This section finds the biaxial strain in the (100) plane that gives CsPbIBr2 (P4/mmm) a volume per atom of 42.885 Å³. The tolerance is 0.090 Å³. PBEsol calculations in VASP are used. The choice of setting is limited to -0.8, 0, +0.8 and +1.6 %.

We start at 0 %. The result is 43.456 Å³. The last result is too high, and stretching a crystal usually gives it more volume. The next setting is −0.8 %. It yields 42.849 Å³. This lies within the tolerance. The search stops here, after two runs.